Finding a crystal with a given elastic constant C12 among crystals of space group P3m1

Which of 12 crystals of space group P3m1 has an elastic constant C12 of 131 GPa, within 4 GPa? To answer this, the elastic constant C12 of one candidate after another is calculated with PET-OMat-S in UPET.

Earlier calculations provide the mean nearest-neighbour distance for every candidate. These values are collected in the following table.

| candidate | mean nearest-neighbour distance (Å) |
|---|---|
| MnCdPI | 2.73 |
| Zn3TeS2 | 2.40 |
| Ti2Mo2CN3 | 2.16 |
| Zn2BeSeS2 | 2.29 |
| Ge13Pb3 | 2.56 |
| NiCuSnBi | 2.59 |
| Cd2PbTe3 | 2.92 |
| AlIn5P6 | 2.52 |
| Ti2VSiC4 | 1.95 |
| In2SbAs | 2.74 |
| Ge5Sn2C | 2.42 |
| Hf3NbFe8 | 2.56 |

Among crystals of space group P3m1, a larger mean nearest-neighbour distance has mostly gone together with a lower elastic constant C12 in earlier results, and the search uses this as a guide.

1. Starting with AlIn5P6, we obtain 40 GPa.
2. To raise the value toward the target, we move to a smaller mean nearest-neighbour distance with Ti2VSiC4, whose mean nearest-neighbour distance is 1.95 Å. Its result is 128 GPa.

That value is close enough to the target of 131 GPa, so this crystal is the one sought.